Which of 12 crystals that contain aluminium had a minimum direct gap of 0.763 eV, to within 0.100 eV, was determined by calculating one candidate at a time with r2SCAN+D4 in the unnamed code. Earlier calculations had already given the volume per atom of every candidate. These values were as follows.

| candidate | volume per atom (Å³) |
|---|---|
| GaAlSb2 (R3m) | 28.83 |
| Mg2AlInO5 (P6_3/mmc) | 11.24 |
| AlSe (Pnnm) | 26.25 |
| AlGa2AsP2 (P3m1) | 20.93 |
| AlGa3O6 (R3) | 9.27 |
| GaAlN2 (P3m1) | 10.81 |
| Al4SbAs2P (R3m) | 23.57 |
| Al2GaAs2P (P3m1) | 21.80 |
| AlGa4InSb6 (R3) | 29.55 |
| Al2TeSe (P-6m2) | 28.33 |
| GaAlAs2 (P-4m2) | 22.58 |
| AlBAs2 (R3m) | 18.12 |

For crystals that contain aluminium, earlier results showed that the minimum direct gap was mostly smaller where the volume per atom was larger. The search made use of this.

The first candidate was AlBAs2, with a minimum direct gap of 0.912 eV. The value lay above the target. AlGa2AsP2, with a larger volume per atom of 20.93 Å³, was calculated next and gave 1.812 eV. AlGa2AsP2 did not follow the expected trend. Its result lay further from the target, showing that more than the volume per atom mattered, and the search continued from there. Since the value was above the target, the search moved to a larger volume per atom with AlSe, at 26.25 Å³, which gave 1.940 eV. The result for AlSe moved away from the target, against the rule of thumb, so the volume per atom was not all that counted. The search went on. Since the value was above the target, the search moved to a larger volume per atom with GaAlSb2, at 28.83 Å³, which gave 0.717 eV. This crystal was the one sought, and no further candidates were examined.